Objective: find the biaxial strain in the (001) plane at which the mean nearest-neighbour distance of Ba3HfTi2O9 (Cm) reaches 2.137 Å, within 0.002 Å. Method: MACE-MPA-0 calculations in MACE 0.3.16. The set of permitted settings is -2.25, -1.5, -0.75 and 0 %. Runs outside this set are not possible.

At 0 %, the first result is 2.125 Å.

The extreme setting used first gave a value below the target, so the search continues on one side only, with -1.5 %. The result is 2.137 Å.

The target of 2.137 Å is met within tolerance, and the search stops here.